The question here is which of the 13 crystals that contain gallium comes to an effective electron mass of 0.437 mₑ, to within 0.010 mₑ. Calculations are done one candidate at a time, with BLYP in SIESTA. The calculations use structures previously relaxed with a different method, PBEsol. The table below lists the minimum direct gap of each candidate, taken from earlier calculations.

| candidate | minimum direct gap (eV) |
|---|---|
| GaAlAs2 (P-4m2) | 1.09 |
| Al2GaInO6 (P-6m2) | 2.18 |
| NaGaSe2 (I4/mcm) | 1.66 |
| Y2GaInO6 (P-6m2) | 2.69 |
| YSc3Ga3N7 (R3m) | 1.19 |
| Ga3InAs2P2 (Pmm2) | 0.66 |
| ScZnGaO4 (R3m) | 2.61 |
| MgScGaO4 (R3m) | 3.41 |
| GaAlN2 (P-4m2) | 3.15 |
| GaAlP2 (P-4m2) | 1.88 |
| GaInBi2O6 (P-6m2) | 2.01 |
| AlGa3In2N6 (Cm) | 0.86 |
| Sc2GaInO6 (P-6m2) | 2.65 |

Earlier work on crystals that contain gallium suggests that their minimum direct gaps and effective electron masses mostly rise together, a larger minimum direct gap going with a larger effective electron mass. That guided the selection here. First candidate: GaAlN2, 0.265 mₑ. With the result too low, the next choice is MgScGaO4, which has a larger minimum direct gap (3.41 eV). The calculation gives 0.438 mₑ. The result lies within the tolerance, which makes this the crystal being looked for.